### Search among crystals of space group Pm for a target formation energy

To find which of 13 crystals of space group Pm reaches a formation energy of -0.21 eV/atom within 0.03 eV/atom, we ran PBE+D3(BJ) calculations in VASP 6.6.1, one candidate at a time.

The mean nearest-neighbour distance of each candidate was already known from earlier calculations and is listed below.

\begin{tabular}{lr}
\hline
candidate & mean nearest-neighbour distance (Å) \\
\hline
Bi2SbAsS4I4 & 2.71 \\
TaGaAs2Br2 & 2.59 \\
ScVAs2Br2 & 2.51 \\
ZrHfTeSe3 & 2.70 \\
Bi3Sb4AsTe6Se6 & 2.92 \\
Sb4Te4SeS & 2.90 \\
Sb4SeS3I4 & 2.74 \\
GaInSeS & 2.49 \\
TaMo3Te3S5 & 2.49 \\
ReMoSe2S2 & 2.43 \\
V2Mo2SeS7 & 2.38 \\
YTaSe3S3 & 2.48 \\
ZrWSe2S2 & 2.51 \\
\hline
\end{tabular}

For crystals of space group Pm, earlier results indicated that the formation energy is mostly higher where the mean nearest-neighbour distance is larger. The choice was guided by this.

A first calculation for ZrHfTeSe3 gave -1.21 eV/atom. The value was below the target. We moved to a larger mean nearest-neighbour distance and took Bi3Sb4AsTe6Se6 (2.92 Å), which gave -0.23 eV/atom. So this was the crystal in question, found after two runs.